# Selecting among crystals of space group F-43m that contain platinum by their elastic constant C12

Our target is an elastic constant C12 of 109.68 GPa, within 5.00 GPa, among 14 crystals of space group F-43m that contain platinum. Candidates are calculated one at a time with PBEsol in VASP.

We start from the formation energy values of the candidates, which earlier calculations have already provided.

```
candidate  formation energy (eV/atom)
LiAlPtSn                      -0.5552
TiAlCuPt                      -0.7258
LiAgPtSn                      -0.4442
Li2InPt                       -0.5645
LiZnPtSn                      -0.5322
TiCu4Pt                       -0.2826
LiGaInPt                      -0.5475
Be5Pt                         -0.4807
RbKPtI6                       -0.9696
LiTiFePt                      -0.3660
AlAgPtRu                      -0.1493
LiCdPtSn                      -0.4966
LiMgPtSn                      -0.6907
LiInPtSn                      -0.4672
```

Earlier results for crystals of space group F-43m that contain platinum show that those with a higher formation energy mostly have a higher elastic constant C12, and we use this to guide the choice among them.

For RbKPtI6, the first candidate, we obtain 10.98 GPa. To bring the result up, we pick a crystal with a higher formation energy, namely LiZnPtSn (-0.5322 eV/atom), and obtain 102.97 GPa. The last two results, joined by a straight line, suggest a formation energy of about -0.5003 eV/atom. Among the remaining crystals, LiCdPtSn with -0.4966 eV/atom is closest. Its result is 92.39 GPa. Contrary to the rule of thumb, LiCdPtSn takes us further from the target. The formation energy evidently does not decide everything, and the search goes on. Being below the target, this calls for a candidate with a higher formation energy. LiAgPtSn, at -0.4442 eV/atom, gives 114.64 GPa. This meets the target of 109.68 GPa within the tolerance, so the search ends with this crystal.